We look for the biaxial strain in the (001) plane that brings the mean nearest-neighbour distance of SrScSi2Sn2 (Amm2) to 2.871 Å, within 0.001 Å, using PBEsol calculations in Quantum ESPRESSO 7.5. Each candidate setting must come from this list: -1.5, -1, -0.5 and 0 %.

The first run, at 0 %, gives 2.877 Å.

The current value is too high. It is known that stretching a crystal usually moves its atoms apart, so the search shifts to -0.5 % and finds 2.871 Å.

That is within the tolerance, so the search stops here.